We search 10 crystals of space group C2 for an estimated Vickers hardness of 7.26 GPa within 0.30 GPa, running PET-OMat-S in UPET 0.3.1 for one candidate after another.

Previous calculations provide the volume per atom of every candidate, as listed below.

\begin{tabular}{lr}
\hline
candidate & volume per atom (Å³) \\
\hline
AlGaIn2BSb5 & 29.76 \\
Al2GaIn4B3Sb10 & 28.39 \\
Al6Sb2AsP3 & 24.14 \\
Ga3In2As5 & 26.01 \\
Si3Ge3N8 & 10.67 \\
Si5Ge7 & 20.16 \\
Al2Ga2SbAsP2 & 23.59 \\
Ge3Sn3N8 & 13.49 \\
Al2Ga3In4BSb10 & 31.10 \\
In4SbAsP2 & 29.60 \\
\hline
\end{tabular}

Among crystals of space group C2, a larger volume per atom has mostly gone with a lower estimated Vickers hardness in earlier results. The search uses this to pick candidates.

1. The first candidate is Al2GaIn4B3Sb10, with an estimated Vickers hardness of 4.08 GPa.
2. That is too low, so a crystal with a smaller volume per atom comes next: Al6Sb2AsP3, with a volume per atom of 24.14 Å³. It gives 5.53 GPa.
3. A linear estimate from the last two results points to a volume per atom near 19.07 Å³. The closest remaining candidate is Si5Ge7, at 20.16 Å³, with a result of 7.24 GPa.

It is the crystal that was looked for, found after three runs.